## Finding the pressure that gives SrHfO3 (cubic perovskite) a target density

Aim: find the pressure at which SrHfO3 (cubic perovskite) has a density of 7.519 g/cm³, within 0.030 g/cm³, using PBE in GPAW 26.7.0. The only available settings are 0, 2, 4 and 8 GPa.

The first run, at 0 GPa, gives 7.265 g/cm³. Pressure raises the density. With the current value too low, the next setting is 4 GPa, which yields 7.437 g/cm³.

The step helped but was too small, so 8 GPa is tried next and gives 7.597 g/cm³. The target of 7.519 g/cm³ falls between the results for 4 GPa and 8 GPa, and neither is close enough. The best available is 8 GPa, with 7.597 g/cm³. Interpolating linearly between the two gives about 6.0 GPa.